One candidate at a time, HSE06 calculations in VASP 6.6.1 are used to find which of 10 films with (110) faces reaches an ionisation energy of 6.5 eV, to within 0.1 eV. The calculations used structures previously relaxed with PBEsol.

The band gap of each candidate, taken from earlier calculations, is listed below.

```
candidate       crystal structure                   film  band gap (eV)
HgS(110)              zinc blende                 14.6 Å            1.1
CdSnAs2(110)                I-42d                  4.3 Å            1.7
CsF(110)                rock salt                 12.8 Å            5.7
GaAs(110)             zinc blende                  6.0 Å            0.8
HgTe(110)             zinc blende                  6.9 Å            1.4
TiO2(110)                  rutile                 13.0 Å            3.6
Zn2SeS(110)                     –  8 Å, S at the surface            3.1
RbI(110)                CsCl type                 18.5 Å            4.2
Pb4TeSe2S(110)               P4mm                 15.4 Å            0.9
PbCl2(110)               fluorite                  4.9 Å            4.6
```

For films with (110) faces, a larger band gap has mostly been found together with a higher ionisation energy in earlier results. The next candidate was selected on this basis.

For HgTe(110), taken first, the ionisation energy is found to be 5.3 eV.

The value falls short of the target. A larger band gap is chosen, that of Zn2SeS(110) (3.1 eV), giving 6.5 eV.

This crystal is the one sought, and the search ends here.